For GaAlP2 (Cm), we search for the share of P replaced by Sb that gives a mean nearest-neighbour distance of 2.429 Å within 0.010 Å. The calculations use PBEsol in VASP 6.6.1. Calculations are possible at 0, 33.3, 50, 83.3 and 100 % and at no intermediate or further settings.

Our first run uses 33.3 % and returns 2.404 Å.

To find the direction from a value that is too low, we add a run at 50 %, which yields 2.433 Å.

The result meets the target within the tolerance, and the search stops after two runs.

The runs, interpolated, give about 47.7 % for exactly 2.429 Å.